At which biaxial strain in the (0001) plane does the mean nearest-neighbour distance of Sr2NCl (R-3m) come to 2.7283 Å, within 0.0030 Å? Calculations with PET-MAD-S 1.6 in UPET answer this. The available settings are limited to -4.5, -3, -1.5 and 0 %, and no runs are possible between or beyond them.

The first run, at 0 %, gives 2.7495 Å. So far the result is too high. It is known that stretching a crystal usually moves its atoms apart, and this points to -3 % as the next setting. That run gives 2.7090 Å. A straight line through the last two runs reaches the target at about -1.6 %. The nearest available setting is -1.5 %, which gives 2.7290 Å. The value falls within the tolerance of the target, which completes the search in three runs.

All of the runs described above appear in the table below, listed in order of execution.

```
strain (%)  mean nearest-neighbour distance (Å)
0                                        2.7495
-3                                       2.7090
-1.5                                     2.7290
```